For GeTe (R3m), we seek the biaxial strain in the (0001) plane giving a density of 6.496 g/cm³, with a tolerance of 0.020 g/cm³, from PBEsol calculations carried out in GPAW 26.7.0. Calculations are available only at -1.5, 0, +1.5 and +3 %.

A first run at 0 % returns 6.397 g/cm³. The value so far is too low. Since stretching a crystal usually lowers its density, the next run used −1.5 %, which gave 6.502 g/cm³. With this, the search for 6.496 g/cm³ is complete after two runs.